We ask at which biaxial strain in the (0001) plane the volume per atom of Al2GaInO6 (R3) reaches 9.2 Å³, within 0.1 Å³, and answer with PBEsol calculations in Quantum ESPRESSO 7.5. Runs are available at -3.6, -2.4, -1.2 and 0 % and at no other setting.

Our first run uses -1.2 % and returns 9.5 Å³. With the value too high, the study turns to the side that the physics favours, because stretching a crystal usually gives it more volume. It runs -2.4 % and obtains 9.4 Å³. The value moves toward the target without reaching it, so the next run goes further, to -3.6 %, and yields 9.2 Å³. This falls inside the tolerance, and no further run is needed.